## Screening crystals that contain lead for a target minimum direct gap

This search looks for a crystal with a minimum direct gap of 2.95 eV, within 0.09 eV, among 8 crystals that contain lead. Each candidate in turn gets a PW91 calculation in Quantum ESPRESSO 7.5.

The following table lists the mean nearest-neighbour distance for each candidate, taken from earlier calculations.

```
candidate                  mean nearest-neighbour distance (Å)
PbS (rock salt)                                           3.00
PbTiO3 (P4mm)                                             1.99
PbSe (rock salt)                                          3.10
Cd2Pb2SeS3 (P3m1)                                         2.69
Pb2SeS (R-3m)                                             3.03
PbTiO3 (cubic perovskite)                                 2.15
PbZrO3 (P4mm)                                             2.15
Pb2SeS (Pmm2)                                             2.97
```

Earlier results for crystals that contain lead show that those with a larger mean nearest-neighbour distance mostly have a smaller minimum direct gap. This guides the choice of the next candidate.

The search begins with Pb2SeS (R-3m). Its minimum direct gap comes out at 0.45 eV. The result lies below the target. We move to a smaller mean nearest-neighbour distance and take PbTiO3 (P4mm) (1.99 Å), which yields 2.92 eV. The search therefore ends with this crystal as the one sought.